## Finding a crystal with a wanted band gap among crystals of space group I4/mcm

Using GLLB-SC in GPAW 26.7.0, we will calculate the band gap of 9 crystals of space group I4/mcm one by one until we find one at 0.807 eV, allowing a deviation of 0.100 eV. The structures used here were relaxed beforehand with a different method, r2SCAN. The following table shows the mean atomic mass of each candidate, known in advance.

| candidate | mean atomic mass (u) |
|---|---|
| GaTlTe2 | 132.3 |
| CaTiO3 | 27.2 |
| InTlTe2 | 143.6 |
| NaInTe2 | 98.3 |
| KSn2Br5 | 84.5 |
| InTlS2 | 95.8 |
| CdPbTe2 | 143.7 |
| RbInTe2 | 113.9 |
| TlS | 118.2 |

Among crystals of space group I4/mcm, those with a higher mean atomic mass have mostly shown a smaller band gap in earlier results. That rule guides the choice here.

1. To start, we calculate InTlTe2 and obtain 1.258 eV.
2. Because the result is too high, we choose CdPbTe2, whose mean atomic mass of 143.7 u is higher. Its result is 0.766 eV.

This is the crystal we were looking for, so the search is finished.